The minimum direct gap of 9 crystals that contain boron is not yet known. One with 1.134 eV, within 0.100 eV, is wanted. They are calculated one at a time with HLE17 in VASP. All calculations start from structures relaxed with r2SCAN.

Known beforehand is the mean atomic mass of every candidate:

| candidate | structure | mean atomic mass (u) |
|---|---|---|
| B2PN | Pmc2_1 | 16.65 |
| B2AsP | Cm | 31.88 |
| NaBO2 | I-42d | 16.45 |
| Al3B2As3P2 | R3m | 38.93 |
| Ga2BSbAs2 | P3m1 | 70.31 |
| AgBO2 | I-42d | 37.67 |
| BAs | zinc blende | 42.87 |
| Zn2AgBO4 | I-42m | 39.18 |
| B2SbAs | Cm | 54.58 |

In crystals that contain boron, mean atomic mass and minimum direct gap mostly move in opposite directions, according to earlier results. So a higher mean atomic mass points to a smaller minimum direct gap. This guides the choice. The search starts with Ga2BSbAs2, whose minimum direct gap is 0.837 eV. That is too low. The next candidate has a lower mean atomic mass. It is BAs, at 42.87 u, and it gives 3.724 eV. The result lies above the target. Next is B2SbAs, with a higher mean atomic mass of 54.58 u. It gives 1.067 eV. This crystal meets the target of 1.134 eV. The search stops here.